**On the pressure required for a given Fermi velocity of AlCu3 (Fm-3m)**

This problem asks for the pressure that brings the Fermi velocity of AlCu3 (Fm-3m) to 11.73 ×10⁵ m/s, within 0.01 ×10⁵ m/s. Each run is a PBE calculation in GPAW. Runs are possible at 0, 5, 10, 15 and 20 GPa, and at no intermediate or other setting.

Starting at 15 GPa, the calculation gives 11.88 ×10⁵ m/s. The result lies above the target, and one run alone does not indicate the direction of change. A second run at 10 GPa gives 11.80 ×10⁵ m/s.

Drawing a straight line through the last two points puts the target near 5.6 GPa. The next run is therefore made at 5 GPa, the nearest available setting, and gives 11.73 ×10⁵ m/s. This result is acceptable within the tolerance, which ends the search.